This search aims to find which of 12 crystals of space group Pm reaches a band gap of 0.69 eV, to within 0.05 eV. The calculations use RPBE+D3 in GPAW, one crystal after another. The structures themselves were not optimized in this step but had already been relaxed with PBEsol. The following table gives the known mean atomic mass for every candidate.

\begin{tabular}{lr}
\hline
candidate & mean atomic mass (u) \\
\hline
GaAlAs2 & 61.64 \\
SbAs3 & 86.63 \\
Cu4BiAs3S4 & 68.01 \\
In2AsP & 83.88 \\
AlGa3BiAs3 & 83.74 \\
GaInAs2 & 83.60 \\
AlGa3As3P & 61.49 \\
Al3GaAs3P & 50.80 \\
Ga2AsP & 61.34 \\
Al3Ga2In3As6P2 & 67.27 \\
AlGaIn2As3P & 72.76 \\
Bi2SbAs & 153.66 \\
\hline
\end{tabular}

The choice is guided by a trend seen in earlier results for crystals of space group Pm: those with a higher mean atomic mass mostly have a smaller band gap.

The calculation begins with In2AsP and returns 0.24 eV. The result falls short, which calls for a crystal with a lower mean atomic mass. The choice falls on GaAlAs2, at 61.64 u, and the calculation gives 1.08 eV. On a linear estimate from the last two results, the target lies at a mean atomic mass near 71.97 u. AlGaIn2As3P, with 72.76 u, is the closest of the remaining crystals and gives 0.68 eV. This is within the tolerance of the target value, so this crystal is the answer.